The question was which of 12 crystals that contain lutetium had a transverse speed of sound of 2.36 km/s, within 0.07 km/s. The transverse speed of sound was calculated for one candidate at a time with PET-MAD-S 1.6 in UPET. The candidates are listed below with their known mean atomic mass.

```
candidate   structure  mean atomic mass (u)
LuN         rock salt                    94
LuAgSeS        I4_1md                    98
LuTa2AlSe8         Cm                   100
LuScInN3         I4mm                    63
Lu4SeS3         Pm-3m                   109
LuAg        CsCl type                   141
Li2LuBiS4        C2/m                    66
LuAl2GaS6          R3                    49
LuCuHgAs2        P3m1                   118
LuGaIn2        P4/mmm                   119
LuYCl6          Fm-3m                    60
LuSbPNF2           Pm                    63
```

Earlier results for crystals that contain lutetium showed that those with a higher mean atomic mass mostly had a lower transverse speed of sound, and this guided the choice of candidates.

1. First, LuN was taken, giving a transverse speed of sound of 3.55 km/s.
2. The value lay above the target, so LuGaIn2, with a higher mean atomic mass (119 u), followed. It gave 1.94 km/s.
3. Drawing a straight line through the previous two results pointed to a mean atomic mass of about 112 u. Among those left, Lu4SeS3 (109 u) was closest. Its result was 2.34 km/s.

This was the crystal sought, and the search ended after three runs.